## A target band gap among crystals that contain phosphorus

We searched 11 crystals that contain phosphorus for a band gap of 1.58 eV (tolerance 0.04 eV), calculating one candidate after another with HSE06@PBE in GPAW 26.7.0. All structures were relaxed with PBEsol before these calculations. The candidates with their known mean atomic mass:

```
candidate,mean atomic mass (u)
Al6AsP5 (P3m1),32.64
Al4B2As5P (Cm),44.59
AlGaIn2P4 (P-42m),56.28
In3AsP2 (Cm),80.22
Al3Ga3AsP5 (Cm),43.33
SrCd2P2 (P-3m1),74.88
Al5As4P (I-4),46.56
AlGa4InAs2P4 (Cm),57.87
AlInP2 (R3m),50.94
AlGa2In3P6 (P31m),58.06
MgGeP2 (I-42d),39.72
```

Going by earlier results for crystals that contain phosphorus, candidates with a higher mean atomic mass should mostly have a smaller band gap, so the choice is made on that basis.

First up is Al5As4P: its band gap comes out at 2.12 eV. That is too high, so next is a crystal with a higher mean atomic mass: AlGa4InAs2P4, at 57.87 u. It gives 1.99 eV. The result is above the target, so we moved to SrCd2P2, whose mean atomic mass is higher at 74.88 u. It gives 1.57 eV. The search ends with SrCd2P2, which gives 1.57 eV, after three runs in all.